### Searching crystals of space group P6_3/mmc for a target degree of spin polarisation near the Fermi level

We search among 9 crystals of space group P6_3/mmc for one with a degree of spin polarisation near the Fermi level of 24 % within 4 %, computing one candidate at a time with WC in SIESTA. The crystal structures stem from an earlier relaxation with PBEsol. The candidates and their known mean atomic mass are:

| candidate | mean atomic mass (u) |
|---|---|
| MnCoGe | 62.2 |
| Mn3Ga | 58.6 |
| CrCoGe | 61.2 |
| Co3Mo | 68.2 |
| BaFeO3 | 48.2 |
| BaCoO3 | 48.9 |
| GaCo3 | 61.6 |
| Mn3Sn | 70.9 |
| Fe3Sn | 71.6 |

Among crystals of space group P6_3/mmc, a higher mean atomic mass has mostly gone together with a lower degree of spin polarisation near the Fermi level in earlier results, and the search makes use of this.

We start with Mn3Ga. The calculation gives 64 %.

This is too high, so we take a crystal with a higher mean atomic mass next: Co3Mo, whose mean atomic mass is 68.2 u. It gives 1 %.

Drawing a straight line through the last two results, we expect the target at a mean atomic mass of about 64.7 u. The nearest candidate left is MnCoGe (62.2 u), which yields 9 %.

Too low. Next comes CrCoGe, with a lower mean atomic mass of 61.2 u. We obtain 24 %.

That is within the tolerance, so the search has found its crystal.